In this part we want to find which of 8 crystals of three elements has a mean nearest-neighbour distance of 2.2716 Å, within 0.0300 Å. The mean nearest-neighbour distance is calculated for one candidate at a time with r2SCAN in the unnamed plane-wave code. To guide the search, the table shows the known mean atomic mass of each candidate.

```
candidate,structure,mean atomic mass (u)
Mg3BeC2,Pn-3m,17.66
TiGa2Ag,P3m1,73.80
BaCuSn3,I4mm,111.40
K2TiF6,P-3m1,26.67
Zr3HfO8,P-4m2,48.35
ZrNbC,R3m,65.38
Zr2TaC3,P-3m1,66.57
Hg2TeS,P4/mmm,140.21
```

Earlier results for crystals of three elements show that those with a higher mean atomic mass mostly have a larger mean nearest-neighbour distance. We used this to guide which candidate to try.

We started with Zr3HfO8, which gives 2.0701 Å.

This is too low, so next we tried a crystal with a higher mean atomic mass: TiGa2Ag, whose mean atomic mass is 73.80 u. It gives 2.8089 Å.

The linear estimate from the last two results is a mean atomic mass of about 55.29 u. We chose ZrNbC, the nearest of those left at 65.38 u, and got 2.2208 Å.

A straight line through the last two results puts the target at a mean atomic mass of about 66.11 u. Of the candidates left, Zr2TaC3 comes nearest (66.57 u), and it gives 2.2902 Å.

This crystal fits the target of 2.2716 Å, and the search ends after four runs.